Screening of crystals that contain zirconium for a target value of formation energy

Among 10 crystals that contain zirconium, a crystal with a formation energy of −0.47 eV/atom ± 0.09 eV/atom is sought. Candidates are calculated one after another using VASP at the PBEsol level.

Values of volume per atom from earlier calculations are given for all candidates in the following table.

| candidate | structure | volume per atom (Å³) |
|---|---|---|
| ZrSnO4 | P-4m2 | 11.363 |
| Zr2Pd | I4/mmm | 19.420 |
| ZrNiPd2Ge4 | Pm | 16.176 |
| ZrSi2 | Fddd | 16.207 |
| Zr2GaC | P6_3/mmc | 16.621 |
| ZrTi3N4 | Cmmm | 9.972 |
| ZrPdSi2 | Pmn2_1 | 15.404 |
| ZrHfMn4 | P6_3mc | 13.636 |
| ZrHfTiGeO8 | I-4 | 10.416 |
| ZrHfV4N6 | C2/m | 9.650 |

For crystals that contain zirconium, earlier results indicate that the formation energy is mostly higher where the volume per atom is larger. The candidates are chosen on this basis. ZrSi2 was calculated first and yielded −0.67 eV/atom. Being below the target, the result points to a larger volume per atom. For Zr2GaC (volume per atom 16.621 Å³), the calculation gave −0.80 eV/atom. Against the expected trend, Zr2GaC moved the value further from the target. Factors other than the volume per atom therefore play a part, and the search goes on. To bring the value up, the next pick had a larger volume per atom. It was Zr2Pd, whose volume per atom was 19.420 Å³, and the result was −0.49 eV/atom. The target of −0.47 eV/atom is thereby met within the tolerance, and this crystal is identified as the one sought.